## Search for the pressure that gives Hg3Te2Se (I-4m2) a target mean nearest-neighbour distance

Sought: the pressure at which the mean nearest-neighbour distance of Hg3Te2Se (I-4m2) reaches 2.7123 Å, within 0.0050 Å. This is answered by calculations with PBEsol in VASP 6.6.1. The available settings are limited to 0, 2, 4 and 6 GPa.

The search begins at 0 GPa, which gives 2.7513 Å.
The value so far is too high. Since pressure usually brings the atoms closer together, 2 GPa was run next. It gave 2.7142 Å.
The target is reached within the tolerance, and the search is stopped.